## Search among crystals that contain tellurium for a target mean nearest-neighbour distance

Which of 10 crystals that contain tellurium has a mean nearest-neighbour distance of 2.71 Å, within 0.03 Å, is determined with r2SCAN in the unnamed code, the mean nearest-neighbour distance being calculated for one candidate at a time. The mean atomic mass of each candidate is already known and is listed below.

```
candidate,mean atomic mass (u)
MoTe3O12 (Pmm2),41.9
Li2Al2TeSe3 (C2),54.0
ZnCd3Te2SeS (Cm),96.1
ZnHg3Te2SeS (Cm),129.2
BeSn2Pb3Te6 (C2/m),136.1
Cd2Sn2TeS3 (P3m1),85.8
GaIn3Te4 (I-42m),115.6
ZnCdTe2 (R3m),108.2
ZrTe (WC type),109.4
NaTe2O6 (Fd-3m),41.6
```

The choice is guided by earlier results for crystals that contain tellurium, in which those with a higher mean atomic mass mostly have a larger mean nearest-neighbour distance.

1. Cd2Sn2TeS3 is calculated first and yields 2.67 Å.
2. As the value is too low, ZnCd3Te2SeS is calculated next, its mean atomic mass being higher at 96.1 u. The result is 2.54 Å.
3. The result for ZnCd3Te2SeS moved away from the target, against the rule of thumb, so the mean atomic mass is not all that counts. The search is continued. As the value is too low, ZrTe is calculated next, its mean atomic mass being higher at 109.4 u. The result is 2.93 Å.
4. From a linear estimate through the last two results, the target corresponds to a mean atomic mass of about 101.9 u. The closest remaining candidate is ZnCdTe2, with 108.2 u, which yields 2.70 Å.

The target is met by this crystal, so no further candidates are examined.